We searched 10 crystals of three elements for a volume per atom of 16.27 Å³ (tolerance 0.20 Å³), calculating one candidate after another with EAM in LAMMPS 22 Jul 2025.

Known values of the mean atomic mass for the candidates are as follows.

\begin{tabular}{lrr}
\hline
candidate & structure & mean atomic mass (u) \\
\hline
Fe2Co2Ni & C2/m & 57.65 \\
AlW2Mo3 & Pm & 113.75 \\
Cu7Ag2Au3 & P-4m2 & 104.29 \\
CoNi6Pt & P4/mmm & 75.77 \\
Co2Ni2Pd & R-3m & 68.33 \\
CoNi6Pd & R-3m & 64.69 \\
TaW4Mo3 & Pm & 150.52 \\
Cu2AgPt & I4/mmm & 107.51 \\
AlCuAg4 & Pm & 87.00 \\
Fe2CoCu & Cmcm & 58.54 \\
\hline
\end{tabular}

Going by earlier results for crystals of three elements, candidates with a higher mean atomic mass should mostly have a larger volume per atom, so the choice is made on that basis.

1. The first candidate is TaW4Mo3, with a volume per atom of 16.79 Å³.
2. The result is above the target, so we moved to AlW2Mo3, whose mean atomic mass is lower at 113.75 u. It gives 16.21 Å³.

This meets the target of 16.27 Å³, so it is the crystal in question.